To find at which strain along [010] under uniaxial stress the minimum direct gap of GaIn5P6 (Pm) comes to 0.78 eV, within 0.01 eV, we ran calculations with PBE in CP2K 2026.2. The structures used here come from an earlier relaxation with LDA. Calculations can be run only at the following settings: -4.5, -3, -1.5 and 0 %.

The search begins at -4.5 %. The result is 0.57 eV. The starting setting sat at the edge of what is available, and the value it produced is too low. That leaves only settings on one side. Running -1.5 % next gives 0.73 eV. From the last two runs, a linear estimate places the target near -0.6 %. The run at 0 %, the nearest available setting, gives 0.78 eV. That result is close enough to 0.78 eV, and the search stops.